The task is to find the share of Ga replaced by In that brings the lattice parameter a of Al2Ga3N5 (Cm) to 10.433 Å, within 0.040 Å. Each run is a PET-OMat-S+D3(BJ) calculation in UPET 0.3.1. Runs are available only at 0, 33.3, 66.7 and 100 %.

The starting point is 66.7 %. There the value is 10.964 Å.

Too high so far. We cannot yet tell which way to move. The second run, at 33.3 %, yields 10.688 Å.

By a linear estimate, the target lies at about 2 %. The nearest setting available is 0 %, which yields 10.457 Å.

That result is close enough to the target of 10.433 Å. The search stops here.